**Which biaxial strain in the (0001) plane gives HfTiS4 (P-3m1) the wanted in-plane stress**

At which biaxial strain in the (0001) plane does the in-plane stress of HfTiS4 (P-3m1) come to -3.7 GPa, within 0.3 GPa? This was answered with optB88-vdW calculations in VASP. Runs were possible only at -2, -1, +1 and +2 %.

Run 1 was made at +1 % and gave 1.6 GPa. The value so far was too high. Since more stretching needs more tensile stress, the next run used -1 %, which gave -1.7 GPa. A straight line through the last two runs reached the target at about -2.2 %. The nearest available setting, -2 %, gave -3.6 GPa. The result fell inside the tolerance, so no further runs were made. The search took three runs.

The table below records every run from this study in the order it was carried out.

| strain (%) | in-plane stress (GPa) |
|---|---|
| 1 | 1.6 |
| -1 | -1.7 |
| -2 | -3.6 |